Sheets that contain tin screened by energy above the bulk

The question is which of 13 sheets that contain tin reaches an energy above the bulk of 0.294 J/m² to within 0.009 J/m². Candidates are calculated one after another with PBE+D3(BJ) in Quantum ESPRESSO 7.5.

The layer spacing of each candidate is known from earlier calculations and is listed below.

| candidate | form | layer spacing (Å) |
|---|---|---|
| Na2SnH6O6 | 2 layers | 4.56 |
| SnSe2 | 4 layers | 6.01 |
| Sn2Pb2Se3S3 | 2 layers | 9.02 |
| SnPbI4 | 3 layers | 6.99 |
| Sn4SeS7 | 2 layers | 5.83 |
| SnPbO2 | 3 layers | 4.95 |
| GeSn3S8 | 2 layers | 5.81 |
| SnS2 | 2 layers | 5.84 |
| BaSnF4 | 2 layers | 10.93 |
| GeSnSe4 | 2 layers | 5.92 |
| GeSnS4 | 2 layers | 5.78 |
| SnO2 | 3 layers | 4.60 |
| Sn2BrN | 2 layers | 10.92 |

Among sheets that contain tin, earlier calculations indicate that a larger layer spacing usually goes with a lower energy above the bulk, and the search is guided accordingly. The first candidate is SnPbO2, and its energy above the bulk comes out at 0.500 J/m². The result exceeds the target. The next candidate therefore has a larger layer spacing: Sn2BrN (10.92 Å), which gives 0.291 J/m². The result matches the target of 0.294 J/m², so this crystal is the one looked for, found after two runs.